### Dependence of the density of NaH (rock salt) on pressure

Calculations with PBEsol in VASP locate the pressure that brings the density of NaH (rock salt) to 1.72 g/cm³, within 0.02 g/cm³. The runs are restricted to 0, 3, 6 and 12 GPa.

The first run, at 0 GPa, gives 1.45 g/cm³. The result is too low, and because pressure raises the density, the correction points toward 3 GPa. The run there gives 1.60 g/cm³. By a straight line through the two latest runs, the target lies at about 5.4 GPa, so 6 GPa is next, giving 1.73 g/cm³. This meets the target of 1.72 g/cm³: at 6 GPa the value is 1.73 g/cm³, after three runs.